The aim is to find the pressure at which the mean nearest-neighbour distance of LaZn2 (Imma) equals 2.685 Å to within 0.006 Å. I use r2SCAN calculations carried out with VASP 6.6.1. The settings available to me were 0, 2, 4 and 6 GPa, and I have no results in between.

I start at 0 GPa and obtain 2.794 Å. At this point my result was too high. It is known that pressure usually brings the atoms closer together, so the next setting I chose was 2 GPa, and it yielded 2.746 Å. From a linear estimate based on the last two runs, I expect the target near 4.5 GPa. I run the closest available setting, 4 GPa, and obtain 2.709 Å. A linear estimate from the last two points gives about 5.3 GPa. I therefore run at 6 GPa, the nearest available setting, and get 2.681 Å. The result agrees with 2.685 Å within the tolerance, which concluded the search. In total I made four runs.